Task: find the biaxial strain in the (0001) plane at which the minimum direct gap of Li2TaNbO6 (R3) reaches 5.476 eV, within 0.006 eV. Calculations use HSE06@PBE in GPAW. The crystal structures were relaxed with PBEsol beforehand. The search is confined to -2, -1, 0, +1 and +2 %, since runs are possible at these settings only.

The initial calculation is made at -2 % and returns 5.551 eV. Setting -1 % was chosen next. The first run, at the end of the available range, had given a value above the target, which leaves only settings on one side. The run with -1 % gives 5.532 eV. A straight line through the last two runs reaches the target at about +1.9 %. The nearest available setting, +2 %, gives 5.433 eV. By a linear estimate the target lies at about +0.7 %. The nearest setting, +1 %, is run next and gives 5.472 eV. The search ends here, since the result is close enough to the target. Total: four runs.